## Finding the biaxial strain in the (100) plane that gives ZrHfAs4 (Pmn2_1) a set strain normal to the plane

Quantum ESPRESSO calculations with LDA guide the search. The target is a strain normal to the plane of -2.102 % for ZrHfAs4 (Pmn2_1), within 0.200 %. We vary the biaxial strain in the (100) plane. The runs exist for -3, -1.5, +1.5 and +3 %, and for no other settings.

The first run, at +1.5 %, gives -1.102 %.
Here a crystal that is stretched in a plane usually gets thinner across it. Our result is too high, so +3 % is the sensible next step. It yields -2.076 %.
We are within the tolerance now, and the search stops after two runs.